Finding the share of N replaced by P that gives BN (wurtzite) a chosen lattice parameter a

At which share of N replaced by P does BN (wurtzite) reach a lattice parameter a of 3.10 Å, within 0.03 Å? We answer this with PET-OMAD-S calculations in UPET. Only the settings 0, 12.5, 50, 87.5 and 100 % are available for runs.

A first run at 50 % returns 2.88 Å. Too low so far. To find the right direction, a second run at 100 % is made, giving 3.18 Å. Linearly, the last two runs point to about 87 %. Running at 87.5 %, the nearest available, yields 3.11 Å. Target reached: 87.5 % gives 3.11 Å, using three runs in total.